This section concerns the share of O replaced by N needed for the lattice parameter a of SiO2 (Ima2) to reach 9.8760 Å, within a tolerance of 0.0100 Å. I ran PBEsol calculations in Quantum ESPRESSO 7.5 at successive settings. Calculations can be carried out only at the following settings: 0, 4.17, 6.25 and 12.5 %.

I started the search at 12.5 %, which gave 10.0795 Å. Starting from an extreme setting gave a value that was too high. With every remaining setting on one side, 6.25 % was tried next, and the result was 9.9548 Å. A straight line through the last two runs reaches the target at about 2.3 %. The nearest available setting is 4.17 %, which gave 9.9264 Å. From a linear estimate through the last two points, the target should lie at roughly 0.5 %. I chose 0 % as the nearest available setting, which gave 9.8720 Å. With this value inside the tolerance, I stopped the search after four runs in total.